A crystal with a target formation energy from a set of crystals that contain bismuth

The aim is to find which of 12 crystals that contain bismuth has a formation energy of -2.07 eV/atom, within 0.10 eV/atom. The formation energy is calculated with MACE-MPA-0 in MACE, one candidate at a time. Each candidate's volume per atom, as obtained in earlier calculations, is given in the table.

```
candidate            volume per atom (Å³)
NaTi2BiO6 (C2/m)                    15.94
LiZn4Bi2P (P4/mmm)                  27.80
LiNiRhBi (F-43m)                    15.61
ScAl2BiO6 (R32)                     10.47
Bi2Sb2Te4SeS (Cm)                   33.52
Y4Bi3Sb (Pm-3m)                     31.49
ScInBi2O6 (R3)                      14.61
Li8Ag4BiSb3 (P-43m)                 18.55
CsNaCd8Bi6 (Pmmm)                   33.03
NaZr2BiO6 (P4mm)                    15.08
LiZr2BiO6 (P4/mmm)                  14.38
RbBi2 (cubic Laves)                 38.12
```

In crystals that contain bismuth, earlier results link a larger volume per atom mostly to a higher formation energy. This trend guides which candidate comes next.

The search begins with LiZn4Bi2P, at 0.01 eV/atom. Too high, so we move to a smaller volume per atom: ScAl2BiO6, with 10.47 Å³, gives -2.73 eV/atom. A linear estimate from the last two results gives a volume per atom of about 14.64 Å³. The closest remaining candidate, ScInBi2O6 at 14.61 Å³, yields -2.03 eV/atom. This crystal satisfies the target within tolerance and is the one sought.